The biaxial strain in the (010) plane that brings LaSc3O6 (Imm2) to the wanted density

For LaSc3O6 (Imm2), I look for the biaxial strain in the (010) plane at which the density comes to 4.957 g/cm³, within 0.005 g/cm³, using PBEsol in VASP. The available runs cover -1, -0.5, 0, +0.5 and +1 %, with nothing in between.

Starting at 0 %, I get a value of 4.974 g/cm³. The value so far is too high. Since stretching a crystal usually lowers its density, I move to +1 %, which gives 4.919 g/cm³. A straight line through the last two results points to about +0.31 %. I run +0.5 %, the closest setting available, and it gives 4.947 g/cm³. Although 4.957 g/cm³ falls between the results for the neighbouring settings 0 % and +0.5 %, neither of them comes within the tolerance, so the search ends without a match. Of the two, +0.5 % comes closest with 4.947 g/cm³, and interpolating linearly between them puts the target near +0.31 %.

You can find every run from above in this table, kept in the order in which I made them.

| strain (%) | density (g/cm³) |
|---|---|
| 0 | 4.974 |
| 1 | 4.919 |
| 0.5 | 4.947 |